## Finding the biaxial strain in the (001) plane at which K2BrCl (P4/mmm) reaches a target density

The aim is to find the biaxial strain in the (001) plane at which the density of K2BrCl (P4/mmm) equals 2.34 g/cm³ to within 0.01 g/cm³. I use PET-MAD-S 1.6 calculations carried out with UPET. I could only run calculations at -1, 0, +1 and +2 %, so the answer is restricted to these settings.

I start at 0 % and obtain 2.39 g/cm³. At this point my result was too high. It is known that stretching a crystal usually lowers its density, so the next setting I chose was +2 %, and it yielded 2.30 g/cm³. A straight line through the last two runs reaches the target at about +1.1 %. The nearest available setting is +1 %, which gives 2.34 g/cm³. The result agrees with 2.34 g/cm³ within the tolerance, which concluded the search. In total I made three runs.